For TiTaC2 (P4/mmm), which pressure gives a mean nearest-neighbour distance of 2.173 Å, to within 0.002 Å? Calculations with PBEsol, run in SIESTA, will tell us. The set of available settings is limited to 0, 5, 10 and 15 GPa.

Starting at 10 GPa, we obtain 2.161 Å.

Our value is too low. It is known that pressure usually brings the atoms closer together, so the search continues with 5 GPa. This gives 2.172 Å.

That is within the tolerance, so the search finishes after two runs.